At which biaxial strain in its plane does the band gap of MgCl2 (single layer) reach 5.798 eV, within 0.006 eV? Calculations with LDA in FLEUR answer this. The structures used here are those relaxed with HSE06. Settings other than -0.5, 0, +0.5 and +1 % are not available.

The first run, at -0.5 %, gives 5.863 eV. Since the first run, at an extreme setting, came out too high, only the settings on one side remain. Setting 0 % follows and gives 5.831 eV. The last two runs, joined by a straight line, reach the target at about +0.52 %. The run at +0.5 %, the nearest setting, yields 5.808 eV. The last step went the right way but not far enough, so the next run is at +1 %, further on. It gives 5.779 eV. No setting meets the tolerance. The target 5.798 eV lies between the results for +0.5 % and +1 %, but neither is close enough. The nearest is +0.5 %, with 5.808 eV. Linear interpolation reaches the target at about +0.67 %.

The runs are given below in the sequence in which they were performed.

\begin{tabular}{lr}
\hline
strain (\%) & band gap (eV) \\
\hline
-0.5 & 5.863 \\
0 & 5.831 \\
0.5 & 5.808 \\
1 & 5.779 \\
\hline
\end{tabular}